This search uses optB88-vdW in SIESTA 5.4.2 to find out at which share of Al replaced by In the volume per atom of AlN (zinc blende) comes to 16.3 Å³, within 0.3 Å³. The available settings are limited to 0, 25, 50, 75 and 100 %.

At 0 %, the first result is 10.8 Å³. Run one used an extreme setting, and its value was too low. That leaves settings on one side only, and 25 % comes next, giving 11.9 Å³. Right direction, but still short of the target. The next run is further along, at 50 %, and gives 13.3 Å³. That moved in the right direction, though not far enough. Going on to 75 % gives 14.8 Å³. Using a straight line through the two latest runs, the estimate is about 100 %. The nearest setting available is 100 %. Result: 16.4 Å³. That falls within tolerance, which finishes the search in five runs.